Finding the pressure for a set mean nearest-neighbour distance in CuSiSb2 (P4/mmm)

At which pressure does the mean nearest-neighbour distance of CuSiSb2 (P4/mmm) come to 2.95 Å, within 0.01 Å? Calculations with PW91+SOC in VASP 6.6.1 answer this. Runs are possible at 0, 2, 4 and 6 GPa only.

Starting at 4 GPa, the calculation gives 2.93 Å.

So far the result is too low, and pressure usually brings the atoms closer together. The next run therefore uses 2 GPa and yields 2.95 Å.

This lies within the tolerance, so the search stops here.